For Bi3SbTe6 (single layer), which share of Bi replaced by Ga gives a lattice parameter b of 6.92 Å, within 0.03 Å? I find out by running AM05 calculations in SIESTA 5.4.2. Runs are available at 0, 33.3, 66.7 and 100 % and at no other setting.

The first calculation is at 66.7 %. It gives 7.26 Å.

Since the result is too high and one run shows no direction, I add a run at 100 %. It gives 6.93 Å. This meets the target of 6.92 Å within the tolerance, and the search stops.